The question here is at which biaxial strain in the (001) plane the volume per atom of Hf2TiMoSi4 (Pm) reaches 15.51 Å³, within 0.03 Å³. We answer it with calculations using r2SCAN in VASP 6.6.1. Results can be looked up for the settings -2, -1, 0, +1 and +2 %, but not for any intermediate setting.

Starting at 0 %, we obtain 15.65 Å³. The value so far is too high. Since stretching a crystal usually gives it more volume, the next run moves to -2 %, which gives 15.35 Å³.

Drawing a straight line through the last two results, we expect the target at about -0.9 %. The run at -1 %, the nearest setting we can use, gives 15.50 Å³. The result lies within the tolerance, and no further runs are needed.

All runs mentioned above appear in the table below, listed in the order in which they were made.

| strain (%) | volume per atom (Å³) |
|---|---|
| 0 | 15.65 |
| -2 | 15.35 |
| -1 | 15.50 |